### Screening crystals of space group P2_1/c for a given mean nearest-neighbour distance

Which of 8 crystals of space group P2_1/c has a mean nearest-neighbour distance of 1.3569 Å, within 0.0300 Å? The mean nearest-neighbour distance is calculated with PET-MAD-S 1.6+D3(BJ) in UPET 0.3.1, one candidate at a time.

The mean atomic mass of each candidate is already known:

```
candidate	mean atomic mass (u)
Ba3Sn2As4	105.46
AuCl3	75.83
RbBS3	38.49
CuAgF4	41.23
CoP2	40.29
C5Br4	42.19
C5F4	15.12
C5Cl4	22.43
```

For crystals of space group P2_1/c, earlier results show that the mean nearest-neighbour distance is mostly larger when the mean atomic mass is higher, so the next candidate is chosen with that in mind. The first candidate is Ba3Sn2As4, and its mean nearest-neighbour distance comes out as 2.8394 Å. That lies above the target. Choosing a lower mean atomic mass leads to C5F4, at 15.12 u, which gives 1.3399 Å. This crystal meets the target within the tolerance, which ends the search.